**Searching crystals that contain tantalum for a given density of states near the Fermi level**

We're looking among 12 crystals that contain tantalum for one with a density of states near the Fermi level of 0.36 states/eV per atom, to within 0.01 states/eV per atom. We work through them one by one, using PBEsol in VASP. Here is the volume per atom of each candidate, from earlier calculations:

| candidate | structure | volume per atom (Å³) |
|---|---|---|
| TaNb3As2N2 | Pmm2 | 13.877 |
| Ti2TaMo3 | P4/mmm | 15.670 |
| TaNbAl6 | P-6m2 | 15.746 |
| TaSi | Pnma | 15.058 |
| TiTaSi2 | Immm | 14.831 |
| TaNbCN | P4/mmm | 10.736 |
| HfTaC2 | P4/mmm | 11.510 |
| TaW2MoN4 | Amm2 | 10.195 |
| HfTa3NbC5 | I4mm | 11.190 |
| TaPbO3 | cubic perovskite | 13.203 |
| HfTaNbN3 | Imm2 | 10.809 |
| Ti2TaPd3Si3 | Amm2 | 14.602 |

For crystals that contain tantalum, a larger volume per atom has mostly gone with a higher density of states near the Fermi level in earlier results, so that's a useful guide here. First up is TaNb3As2N2: 0.20 states/eV per atom. Too low. Next is TaSi, whose volume per atom is larger at 15.058 Å³, and it gives 0.53 states/eV per atom. From a straight line through the last two results, the target sits at about 14.450 Å³ in volume per atom. Nearest of the remaining candidates is Ti2TaPd3Si3 (14.602 Å³), which gives 0.48 states/eV per atom. Think of it as a window on volume per atom, from 13.877 Å³ up to 14.602 Å³. The results so far, together with the rule behind the search, say the crystal for 0.36 states/eV per atom belongs in there. No candidate we still have untried is inside the window. Ti2TaPd3Si3 is the closest, with 0.48 states/eV per atom.